### Tuning the lattice parameter a of KAg2PS4 (I-42m) by varying the pressure

Search over pressure for KAg2PS4 (I-42m), target lattice parameter a 6.4978 Å within 0.0010 Å, using PBEsol in ABINIT. Runs are possible only at 0, 2, 4 and 6 GPa.

Run 1, at 0 GPa, gives 6.5118 Å. So far the value is too high. It is known that pressure usually shortens the lattice parameters, so the next run uses 4 GPa and gives 6.4971 Å.

This lies within tolerance. No further runs are needed. By interpolation between runs, 6.4978 Å itself lies at about 3.81 GPa.